# Searching among crystals of space group I4mm that contain silver for a given elastic constant C13

Which of 9 crystals of space group I4mm that contain silver reaches an elastic constant C13 of 54 GPa, within 3 GPa, is settled by calculation. With PET-OMat-S in UPET, the candidates are treated one at a time.

The table below lists the formation energy of each candidate, as known from earlier calculations.

| candidate | formation energy (eV/atom) |
|---|---|
| Cu2AgAuSn2 | −0.04 |
| AlNiAg | −0.24 |
| HfTiAg | −0.08 |
| NiCu4Ag2 | 0.06 |
| CoCu3Ag | 0.15 |
| Al2NiAgRu | −0.42 |
| SrAg2BiP | −0.34 |
| TiCu2AgW | 0.22 |
| YInAg | −0.31 |

In earlier results for crystals of space group I4mm that contain silver, the crystals whose formation energy is higher mostly have an elastic constant C13 that is higher. This trend guides the choice.

For HfTiAg, the first candidate, the calculation gives an elastic constant C13 of 93 GPa.

This is too high, so the next candidate should have a lower formation energy: SrAg2BiP, with a formation energy of −0.34 eV/atom. It gives 42 GPa.

A straight line through the last two results puts the target at a formation energy of about −0.28 eV/atom. Of the remaining candidates, YInAg comes nearest, at −0.31 eV/atom, and it gives 54 GPa.

The result meets the target of 54 GPa within the tolerance, and this crystal is the one sought.